For Zn2TeS (P3m1), the volume per atom depends on the biaxial strain in the (0001) plane. This search finds the biaxial strain in the (0001) plane that gives a volume per atom of 24.283 Å³, within 0.030 Å³. The calculations are done with Stillinger-Weber in LAMMPS. Calculations are restricted to the settings -3, -2, -1 and 0 %.

Run one uses −1 %. It yields 24.029 Å³.

The current value is too low. It is known that stretching a crystal usually gives it more volume. The search therefore moves to 0 %, which gives 24.276 Å³. This value lies within the tolerance. The search is complete after two runs.